### Finding the uniaxial strain along z that gives Si (diamond) a target shortest interatomic distance

At what uniaxial strain along z does the shortest interatomic distance of Si (diamond) come to 2.385 Å, within 0.002 Å? To find out, we ran PBE calculations in the unnamed code at several settings. Because runs can only be done at -1.5, -1, 0, +1, +1.5, +2, +2.5 and +3 %, the question has to be settled at one of these settings.

The search begins at 0 %, where the value is 2.369 Å. Our current value is too low. Physics points the way here: stretching a crystal usually moves its atoms apart. Following that, we moved to +1.5 % and obtained 2.381 Å.

A straight line through the last two runs reaches the target at about +2.00 %. The nearest available setting is +2 %, and it gives 2.385 Å. The result is within the tolerance, which completes the search after three runs.